### Candidates among crystals of space group I4/mmm for a set maximum zone-centre phonon frequency without LO shift

r2SCAN calculations in the unnamed code are run on 14 crystals of space group I4/mmm, one at a time, until one shows a maximum zone-centre phonon frequency without LO shift of 467.95 cm⁻¹ within 20.00 cm⁻¹. The bulk modulus of every candidate is known from earlier calculations and listed below.

```
candidate	bulk modulus (GPa)
K2Na3Cl5	22
Sc2AlN3	219
Al3W2	167
WSi2	234
YSc2N3	190
Ti2MoCN2	309
TaNb2	185
MnCo5Pt2	195
Al4Pt	119
Nb3CN2	290
TaAl3	143
Sc3In2N5	201
Zr2HfN3	266
HfTa3C4	317
```

The choice follows a trend from earlier results for crystals of space group I4/mmm: where the bulk modulus is higher, the maximum zone-centre phonon frequency without LO shift is mostly higher as well.

For HfTa3C4, the first candidate, the calculated maximum zone-centre phonon frequency without LO shift is 648.01 cm⁻¹.

The result lies above the target. A crystal with a lower bulk modulus comes next, WSi2 (234 GPa), and gives 456.42 cm⁻¹.

This crystal is the match, and the search concludes.